**Searching crystals that contain carbon for a given mean nearest-neighbour distance**

We have 13 crystals that contain carbon, and we want the one whose mean nearest-neighbour distance comes to 2.2080 Å, give or take 0.0100 Å. Each candidate gets its own PET-OMat-S calculation in UPET.

Here is the mean atomic mass of each candidate, known before the search starts.

| candidate | mean atomic mass (u) |
|---|---|
| TiTaC2 (Fd-3m) | 63 |
| Ga3Pt3BC (Amm2) | 102 |
| TiW3CN3 (P3m1) | 82 |
| TaNbCN (Pmma) | 75 |
| Sr2CN2Cl2 (C2/m) | 41 |
| NbWCN (Pm) | 76 |
| Zr2Hf2CN3 (R-3m) | 74 |
| Ti3CN2 (I4/mmm) | 31 |
| SiGePb2C4 (P3m1) | 70 |
| CO2 (P3_221) | 15 |
| SiSnC2 (P-4m2) | 43 |
| ZrTaC2 (P-6m2) | 74 |
| ScRh6C2S2 (Pm) | 68 |

To choose the next candidate, we lean on earlier results for crystals that contain carbon, which show that those with a higher mean atomic mass mostly have a larger mean nearest-neighbour distance.

The first candidate is SiSnC2, which gives 1.9962 Å.

As the result falls short of the target, ScRh6C2S2, with a higher mean atomic mass of 68 u, is calculated next and gives 2.1083 Å.

From the last two results, a straight line says we need a mean atomic mass of roughly 90 u. Among the remaining crystals, TiW3CN3 is nearest with 82 u. Its result is 2.1518 Å.

A straight line through the two latest results crosses the target at a mean atomic mass of about 100 u. So we pick Ga3Pt3BC, with 102 u, and get 2.2043 Å.

That settles it: this is the crystal we were looking for, found after four runs.